**Picking one of the crystals that contain oxygen by its volume per atom**

The goal is a volume per atom of 7.04 Å³, within 0.20 Å³. The candidates are 14 crystals that contain oxygen. We compute them one by one using PET-OMAD-S in UPET 0.3.1. Before any run, we have the mean atomic mass of each candidate. It is listed below.

| candidate | structure | mean atomic mass (u) |
|---|---|---|
| CrMoO6 | P4mm | 30 |
| MgCo2O4 | Pmmn | 29 |
| Y2TaNbO8 | P2 | 48 |
| LiNbO3 | P2_1/c | 30 |
| Ca2CuO3 | Immm | 32 |
| RbSrLaTeO6 | F-43m | 54 |
| SbPO5 | C2/c | 33 |
| AgNbO3 | P4mm | 50 |
| Sr2VInO6 | P4/mmm | 44 |
| HfSn3O8 | P2 | 55 |
| AlHO2 | Pmn2_1 | 15 |
| Y3ScO6 | R3 | 41 |
| LaTiSO2 | P4/mmm | 50 |
| LiCNO | R3m | 12 |

Earlier results give us a hint for crystals that contain oxygen. Those with a higher mean atomic mass mostly have a larger volume per atom as well. We let this guide the choice. The search begins with AgNbO3. Its volume per atom is 12.43 Å³. The value is above the target. Next comes a crystal with a lower mean atomic mass: AlHO2, at 15 u. Its result is 7.01 Å³. That is close enough to the target. This crystal is the one, and it took two runs to find.